**Target volume per atom of WMoN2 (P-6m2): scan over biaxial strain in the (0001) plane**

The volume per atom of WMoN2 (P-6m2) was to be brought to 9.566 Å³, within 0.030 Å³, by choice of the biaxial strain in the (0001) plane. The runs used PBEsol in Quantum ESPRESSO 7.5. Only the settings -2.4, -1.2, 0, +1.2 and +2.4 % were available for the runs.

The run at 0 % came first and gave 9.863 Å³.

So far the value had been too high. It is known that stretching a crystal usually gives it more volume. On that basis -1.2 % was chosen next, and it gave 9.718 Å³.

A linear estimate from the last two runs put the target at about -2.5 %. The run was made at -2.4 %, the nearest available, and gave 9.564 Å³.

With this the target was reached within the tolerance. The search took three runs in total.